At which pressure does the mean nearest-neighbour distance of LiPbN (P4_2/mmc) come to 2.146 Å, within 0.004 Å? This is determined by calculations with PBE in the unnamed plane-wave code. Only 0, 1.5, 3, 4.5 and 6 GPa are available as settings for the runs.

Run 1 at 0 GPa: 2.154 Å. Status: the value is too high. It is known that pressure usually brings the atoms closer together. Setting 3 GPa lies on the side this indicates, and its result is 2.117 Å. The results at 0 GPa and 3 GPa bracket the target. A run at 1.5 GPa, between them, yields 2.135 Å. Outcome: no setting found. The results for the neighbouring settings 0 GPa and 1.5 GPa enclose the target, 2.146 Å, but each lies outside the tolerance. Of the two, 0 GPa comes closest with 2.154 Å, and interpolating linearly gives the target at roughly 0.6 GPa.

Below is the complete list of runs, in the order in which they were performed.

```
pressure (GPa),mean nearest-neighbour distance (Å)
0,2.154
3,2.117
1.5,2.135
```